**Searching crystals that contain strontium for a target formation energy**

Target: a formation energy of −1.8239 eV/atom, within 0.0700 eV/atom, among 11 crystals that contain strontium. Candidates are computed one by one using rSCAN in VASP 6.6.1. The table lists the volume per atom of each candidate, taken from earlier calculations.

| candidate | structure | volume per atom (Å³) |
|---|---|---|
| RbSr2AsI2 | P-6m2 | 39.73 |
| SrSnO3 | I4/mcm | 13.26 |
| SrHfO3 | I4/mcm | 13.53 |
| BaSr3Sb2O | I4mm | 32.17 |
| Sr2HfNbO6 | P4/mmm | 13.62 |
| Sr2NbSnO6 | P4/mmm | 13.49 |
| Sr2TiNbO6 | P4/mmm | 12.73 |
| NaSr2AsI2 | P-6m2 | 35.93 |
| SrTi2PbO6 | P4/mmm | 12.01 |
| Ba4SrO5 | I4/m | 20.38 |
| KSr2AsI2 | P-6m2 | 38.45 |

For crystals that contain strontium, earlier results mostly pair a larger volume per atom with a higher formation energy, and this guides the search.

For SrTi2PbO6, the first candidate, the result is −3.0384 eV/atom.

Too low. Next is BaSr3Sb2O, with the larger volume per atom of 32.17 Å³, giving −1.8310 eV/atom.

The result is within tolerance, so this is the crystal sought, and the search ends after two runs.